**Matching a wanted band gap within a set of sheets that contain iodine**

We now ask which of 11 sheets that contain iodine has a band gap of 2.2 eV, within 0.1 eV. The band gap is calculated with PBEsol in GPAW, one candidate at a time. Before starting, it helps to recall the mean nearest-neighbour distance of the candidates, known from earlier calculations:

| candidate | mean nearest-neighbour distance (Å) |
|---|---|
| InI3 | 2.913 |
| Co2AsI | 2.327 |
| NiICl | 2.502 |
| SbI3 | 3.013 |
| CdIBr | 2.850 |
| BaIBr | 3.283 |
| CrCoS2I2 | 2.397 |
| HgI2 | 2.815 |
| BiSbI2Br4 | 2.866 |
| ZnSnI5Br | 2.744 |
| GeI2 | 2.979 |

For sheets that contain iodine, earlier results suggest a simple trend: the mean nearest-neighbour distance and the band gap tend to rise together, so a larger mean nearest-neighbour distance mostly means a larger band gap. We let this trend guide the search.

1. Our starting candidate is ZnSnI5Br. Its band gap turns out to be 1.0 eV.
2. We are below the target, and a crystal with a larger mean nearest-neighbour distance comes next: SbI3, at 3.013 Å. Its result is 2.2 eV.

The result lies within the tolerance, which makes this the crystal sought. No further candidates need to be checked.